Target: a transverse strain of 0.579 % for Si5GeSn2 (Cm), give or take 0.060 %. The setting to find is the strain along [100] under uniaxial stress. Calculations are done with GFN1-xTB in tblite 0.8.0. The available settings are -2, -1, +1 and +2 %. There are no runs at any other setting.

At +2 %, the result is −0.610 %. Current value: too low. The physics says that a crystal that is stretched in one direction usually shrinks across it, so the next setting is −1 %, and it yields 0.305 %. Draw a straight line through the last two points: it hits the target near −1.9 %. We take −2 %, the closest setting, and get 0.614 %. Inside the tolerance. The search finishes after three runs.